# Search over the biaxial strain in the (0001) plane for a target mean nearest-neighbour distance in LaYScAlO6 (R3)

Calculations with PBEsol (VASP) are used to find the biaxial strain in the (0001) plane that brings the mean nearest-neighbour distance of LaYScAlO6 (R3) to 2.005 Å, within 0.001 Å. Calculations are available only at the following settings: -0.8, 0, +0.8 and +1.6 %.

The first run, at +1.6 %, gives 2.024 Å. It is known that stretching a crystal usually moves its atoms apart. As the value so far is too high, the search moves to 0 %, which gives 2.005 Å. This meets the target of 2.005 Å within tolerance, and the search stops.